Which biaxial strain in the (001) plane gives HfWO5 (Pm) a volume per atom of 13.17 Å³, within 0.03 Å³? Calculations with r2SCAN in VASP 6.6.1 will tell us. Our options for the calculation are -1, 0, +1 and +2 %. Any answer has to be one of these.

The first run, at -1 %, gives 12.63 Å³. So far the result is too low. We know that stretching a crystal usually gives it more volume. That points us to 0 %, which comes out at 12.81 Å³.

If the change were linear, the target would be at about +2.0 %. Nearest to that is +2 %, and the run there gives 13.18 Å³. Close enough to 13.17 Å³, and the search ends after three runs.